To find the pressure for which the lattice parameter a of NiCu (R-3m) equals 2.5022 Å within 0.0010 Å, we run a series of EAM calculations in LAMMPS 22 Jul 2025. The choice is restricted to the settings 0, 1.5, 3 and 4.5 GPa, since runs are possible at these values only.

The first run, at 0 GPa, gives 2.5097 Å.

It is well established that pressure usually shortens the lattice parameters. With the current value too high, the sensible next choice is 1.5 GPa, and it yields 2.5020 Å.

This is close enough to the target of 2.5022 Å, within the tolerance, and the search ends after two runs.

If we interpolate between the runs, the point where the result equals 2.5022 Å lies near 1.46 GPa.